**Adjustment of strain along [100] under uniaxial stress to reach a specified volume per atom for TiSi2 (Fddd)**

The strain along [100] under uniaxial stress at which the volume per atom of TiSi2 (Fddd) reaches 14.08 Å³, within 0.02 Å³, is determined from PBE calculations performed with VASP. Calculations were restricted to -1.5, -0.75, 0, +0.75 and +1.5 %.

The search is started at 0 %, where 14.16 Å³ is obtained.

-0.75 % was tried next, because the value so far was too high and stretching a crystal usually gives it more volume. It gave 14.08 Å³. The tolerance is therefore satisfied, and the search was completed after two runs.